Which biaxial strain in the (001) plane gives W2MoO9 (Cmmm) a mean nearest-neighbour distance of 1.9263 Å, within 0.0020 Å? Runs with PBE in CP2K settle it. You can run the calculation at 0, +1.2, +2.4 and +3.6 %, but at no other setting.

The run at 0 % comes first and returns 1.9061 Å. So far the result is too low, and stretching a crystal usually moves its atoms apart. The search therefore moves to +2.4 % and obtains 1.9213 Å.

From a straight line through the last two points, the target lies at about +3.2 %. At +3.6 %, the nearest available setting, the run gives 1.9290 Å. Between the neighbouring settings +2.4 % and +3.6 % the result passes 1.9263 Å, yet both miss the tolerance. The nearer is +3.6 % at 1.9290 Å, and interpolating between them gives roughly +3.2 %.